Which of the 13 crystals that contain niobium has an effective hole mass within 0.08 mₑ of 0.74 mₑ? I calculated the candidates in turn with PBE, using CP2K. These values refer to structures relaxed beforehand with PBEsol. Listed here is the minimum direct gap of each candidate, as obtained in earlier calculations.

```
candidate   structure  minimum direct gap (eV)
KLiNb2Se4       P-3m1                    1.340
NbAlPb2O6        Amm2                    1.178
NbVO5              Pm                    1.390
TaNb2SbO10       P4mm                    1.024
Ba3CaNb2O9   P6_3/mmc                    3.230
YNbO4           I-4m2                    2.373
Li2NbBiO6         R-3                    1.836
Ta2NbSbO10       Pmm2                    1.683
LiNbO3            R3c                    3.567
NbBiO4          P-4m2                    0.845
KLaNbBiO6       F-43m                    1.657
Li2TaNbO6        P4/m                    2.453
Li2TaNbS6          R3                    1.168
```

As a guide, earlier results for crystals that contain niobium suggest that a larger minimum direct gap usually goes with a larger effective hole mass, and candidates are chosen on that basis.

Starting with TaNb2SbO10, the result is 1.50 mₑ.

That is too high, so the next candidate should have a smaller minimum direct gap: NbBiO4, at 0.845 eV. It gave 0.72 mₑ.

With this result, the crystal sought has been found, after two runs.